### Which value of the share of As replaced by P gives AlAs (zinc blende) the required Young's modulus

Let us find the share of As replaced by P at which AlAs (zinc blende) reaches a Young's modulus of 101.26 GPa, to within 0.90 GPa. We try settings one at a time, calculating each with UPET at the PET-OMAD-S level. Only the settings 0, 25, 50, 75 and 100 % are open to us, so we work with these.

The first run, at 75 %, gives 103.72 GPa. Too high so far. To see which way the value moves, we make a second run at 25 %, which gives 95.10 GPa. A straight line through the last two runs reaches the target at about 61 %. The nearest available setting is 50 %, and it gives 98.98 GPa. The search ends without a match. The target of 101.26 GPa falls between 50 % and 75 %, two neighbouring settings, and neither is close enough. The better of them is 50 %, at 98.98 GPa. A straight line between their results crosses the target at about 62 %.